Which of the crystals that contain zinc has the volume per atom we need

The question was which of 11 crystals that contain zinc has a volume per atom of 13.42 Å³, to within 0.50 Å³. I calculated the volume per atom for one candidate at a time with SevenNet-l3i5 in SevenNet. The table below lists each candidate together with its mean atomic mass, known beforehand.

| candidate | structure | mean atomic mass (u) |
|---|---|---|
| NdTaZnPbO6 | F-43m | 69 |
| Zn8Se5S3 | R3m | 63 |
| Mg2Zn2Se3S | Pm | 56 |
| Zn2Ni2SbAs | P4mm | 74 |
| Sc4ZnCdO8 | F-43m | 35 |
| MgZn5O6 | P31m | 37 |
| CaZn3O4 | P-43m | 38 |
| ZnGeAs2 | I-42d | 72 |
| ZnGeO3 | Cm | 37 |
| Zn3Cd2Te2S3 | R3m | 77 |
| Zn2Ge2C3 | R3m | 45 |

I chose candidates with one trend in mind: in earlier results for crystals that contain zinc, those with a higher mean atomic mass tend to have a larger volume per atom.

The first candidate was Zn3Cd2Te2S3, with a volume per atom of 26.27 Å³.

That is too high, so the next candidate had a lower mean atomic mass: MgZn5O6, at 37 u. It gave 12.39 Å³.

Drawing a straight line through the two latest results gives about 40 u for the mean atomic mass. CaZn3O4, at 38 u, is the nearest of the remaining crystals, and its result was 13.60 Å³.

This crystal fits the target, so no further candidates needed checking.